Which of 11 crystals of three elements has a band gap of 1.31 eV, within 0.10 eV? To answer this, the band gap was calculated for one candidate at a time with PBEsol+D3 in SIESTA. The geometries used here come from an earlier relaxation with PBEsol. The table that follows gives the mean atomic mass of each candidate, known in advance.

| candidate | structure | mean atomic mass (u) |
|---|---|---|
| AlGaTe3 | Cm | 95.9 |
| GaInO3 | R3c | 46.5 |
| CaPbF4 | P2_1/m | 53.9 |
| Ga5InAs6 | R3 | 76.1 |
| AlGaSe3 | Cm | 66.7 |
| Al5As4P | Cm | 46.6 |
| AuBiS2 | R-3m | 117.5 |
| MgAg6Cl8 | Fm-3m | 63.7 |
| Ca3AsN | Pnma | 41.8 |
| AlGaS3 | Cm | 38.6 |
| Sr2SnO4 | I4/mmm | 51.1 |

Earlier results for crystals of three elements show that those with a higher mean atomic mass mostly have a smaller band gap. This trend guided the choice of candidates.

The search opens with CaPbF4, whose band gap comes out at 4.78 eV. Too high. A crystal with a higher mean atomic mass is chosen, AlGaTe3 (95.9 u), and gives 0.26 eV. Since the value is below the target, the next choice is Ga5InAs6, whose mean atomic mass is lower at 76.1 u. The result is 0.27 eV. Below target. Next is MgAg6Cl8, chosen for its lower mean atomic mass (63.7 u), with the result 1.22 eV. This matches 1.31 eV within the tolerance, and the search ends with this crystal.